Screening of crystals that contain zinc by band gap

Among 8 crystals that contain zinc, a crystal with a band gap within 0.1 eV of 2.5 eV is sought. Each candidate is calculated in turn with PBEsol, using VASP. The following table gives each candidate with its mean nearest-neighbour distance, taken from earlier calculations.

<table>
<tr><th>candidate</th><th>structure</th><th>mean nearest-neighbour distance (Å)</th></tr>
<tr><td>ZnIn2TeSe3</td><td>Cm</td><td>2.53</td></tr>
<tr><td>SrCaZn4Bi4</td><td>P2/m</td><td>2.87</td></tr>
<tr><td>Mg5ZnTeSe3S2</td><td>Pm</td><td>2.48</td></tr>
<tr><td>CaZnAg</td><td>C2/m</td><td>2.78</td></tr>
<tr><td>LiZnPO4</td><td>Pnma</td><td>1.70</td></tr>
<tr><td>Zn2SiGeAs4</td><td>Pc</td><td>2.39</td></tr>
<tr><td>ZnAl</td><td>Cmmm</td><td>2.64</td></tr>
<tr><td>Mg3ZnSeS3</td><td>Pmm2</td><td>2.41</td></tr>
</table>

The choice is guided by earlier results for crystals that contain zinc, in which a larger mean nearest-neighbour distance mostly coincides with a smaller band gap. For the first candidate, CaZnAg, the band gap comes out as 0.0 eV. The value is too low, so we turn to Mg3ZnSeS3, whose mean nearest-neighbour distance is smaller at 2.41 Å. Its result is 2.5 eV. The crystal matches the target value 2.5 eV within the tolerance, which ends the search.